Question: which of 8 crystals that contain tellurium has a c-axis Drude plasma energy of 4.280 eV, within 0.200 eV? We calculate the c-axis Drude plasma energy with PBE+D3(BJ) in GPAW 26.7.0, one candidate at a time. Earlier calculations give the volume per atom for each candidate, as follows.

```
candidate  structure  volume per atom (Å³)
PdTe2      CdI2 type                23.686
PtTeS           P3m1                20.030
PtTeSe          P3m1                21.670
PtTe2      CdI2 type                23.912
NbTe2            R3m                25.033
NiTe2      CdI2 type                21.576
TaTe2            R3m                25.382
TiTe2      CdI2 type                24.952
```

In earlier results for crystals that contain tellurium, volume per atom and c-axis Drude plasma energy mostly move in opposite directions: a larger volume per atom, a lower c-axis Drude plasma energy. That tells us where to look.

We start with PtTe2, which gives 4.627 eV. Too high, so we go to a larger volume per atom: NbTe2 (25.033 Å³), which gives 0.843 eV. Below target. Next is TiTe2, with a smaller volume per atom of 24.952 Å³. Result: 2.307 eV. So this is where the search stops. Going by the results so far and the rule we used to pick candidates, the crystal we want should have a volume per atom between 23.912 Å³ and 24.952 Å³. None of the untried candidates falls in that range. The closest we got was PtTe2's, at 4.627 eV.